This search covers 14 films with (010) faces that contain tungsten. The target is a surface energy of 2.806 J/m², within 0.070 J/m². PBE calculations in VASP 6.6.1 are run for one candidate at a time. The candidates and their mean nearest-neighbour distances, known from earlier calculations, are shown in the table below.

```
candidate     crystal structure    film  mean nearest-neighbour distance (Å)
WP2(010)                 Cmc2_1  11.2 Å                                 2.29
VW3Si8(010)                Immm   3.9 Å                                 2.50
TaWO4(010)                 Cmmm  10.7 Å                                 1.99
TaWN2(010)               Pmc2_1  11.7 Å                                 2.17
VWO4(010)                  Cmmm   3.4 Å                                 1.94
W2MoSi6(010)               Immm   7.9 Å                                 2.55
W5Mo(010)                  Cmmm   4.5 Å                                 2.60
TaW2CN2(010)               Amm2  17.6 Å                                 2.17
TaW(010)                   Cmmm   6.9 Å                                 2.76
TaWMo(010)                 Cmmm  20.3 Å                                 2.73
NbWMo(010)                 Fmm2  11.4 Å                                 2.73
NbW2(010)                  Fmmm  11.4 Å                                 2.74
NbWO4(010)                 Cmmm   3.6 Å                                 1.98
NbW(010)                   Cmmm  11.4 Å                                 2.76
```

Within films with (010) faces that contain tungsten, the mean nearest-neighbour distances and surface energies from earlier results mostly rise together. A larger mean nearest-neighbour distance thus points to a higher surface energy. This guides which candidate is tried next. First, VWO4(010) is calculated. The result is 0.792 J/m². Too low, so we move to a larger mean nearest-neighbour distance. The candidate is TaW(010), at 2.76 Å. The calculation yields 2.817 J/m². This is the crystal that was looked for. No further candidates need to be checked.